### Selecting from films that contain calcium by ionisation energy

The aim is to find which of 11 films that contain calcium has an ionisation energy of 3.91 eV, within 0.08 eV. The ionisation energy is calculated for one candidate at a time with PBE in VASP. The table lists the band gap of each candidate, taken from earlier calculations.

| candidate | crystal structure | film | band gap (eV) |
|---|---|---|---|
| SrCaCu2Sb2(11-20) | P-3m1 | 4.5 Å | 1.0 |
| KCaCO3F(11-20) | P-6m2 | 7.7 Å | 3.8 |
| CaMgSn2O6(0001) | – | 10 Å, Ca at the surface | 2.6 |
| CaTiTeO2(11-20) | P3m1 | 5.5 Å | 0.8 |
| CaZn2Sb2(10-11) | P-3m1 | 13.8 Å | 0.3 |
| CaAl2GaAs(11-20) | P3m1 | 4.2 Å | 0.6 |
| CaSeO3(110) | Pnma | 5.2 Å | 4.5 |
| Ca2HN(11-20) | P-3m1 | 3.5 Å | 0.3 |
| CaMgH4(001) | P2_1/m | 12.0 Å | 2.8 |
| SrCa2BiP(110) | – | 9 Å, Bi at the surface | 0.2 |
| Ca4ZnO5(110) | I4/m | 21.1 Å | 2.3 |

The choice is guided by earlier results for films that contain calcium: a higher ionisation energy is mostly found where the band gap is larger.

The first candidate is KCaCO3F(11-20), with an ionisation energy of 5.68 eV.

To bring the value down, SrCaCu2Sb2(11-20) is calculated next, with a smaller band gap of 1.0 eV. It yields 3.96 eV.

This crystal meets the target, which ends the search.